The aim was to find, among 11 point defects in crystals that contain arsenic, a crystal whose change in volume per atom is -0.7 % to within 0.1 %. Each candidate was calculated separately using LDA in VASP 6.6.1.

Listed here is the distance to the site's neighbours of each candidate, as obtained in earlier calculations.

```
candidate    crystal structure                                                                defect  mean distance to neighbours (Å)
AlGaSbAs                  P3m1    Ge-doped, −2% biaxial strain in the (0001) plane, cell of 36 atoms                           2.3980
AlIn2Sb2As                Imm2                                            Ge-doped, cell of 30 atoms                           2.6389
AlBAs2                     R3m                                             S-doped, cell of 28 atoms                           1.9887
AlGaIn2As4                Pmm2                                            Sn-doped, cell of 32 atoms                           2.6582
Al2SbAs                    R3m  Si-doped, +1.5% biaxial strain in the (0001) plane, cell of 28 atoms                           2.5255
Al3AsP2                   Imm2                                            Pb-doped, cell of 30 atoms                           2.6781
ScAl2InAs4                P3m1                                                                25% Hg                           2.5945
Ga2InAsP2                 P3m1                                             S-doped, cell of 24 atoms                           2.4781
Sc2ZrAs2Se2               Pmmm                                             P-doped, cell of 28 atoms                           2.5869
GaAs                  wurtzite                                             P-doped, cell of 36 atoms                           2.3603
Al2AsP                    P3m1                                            In-doped, cell of 36 atoms                           2.5636
```

As a guide, earlier results for point defects in crystals that contain arsenic suggest that a larger distance to the site's neighbours usually goes with a larger change in volume per atom, and candidates are chosen on that basis.

1. For the first candidate, ScAl2InAs4 with 25% Hg, the change in volume per atom comes out as 2.0 %.
2. That is too high, so the next candidate should have a smaller distance to the site's neighbours: P-doped GaAs, at 2.3603 Å. It gave -0.7 %.

This crystal is therefore the one that was sought.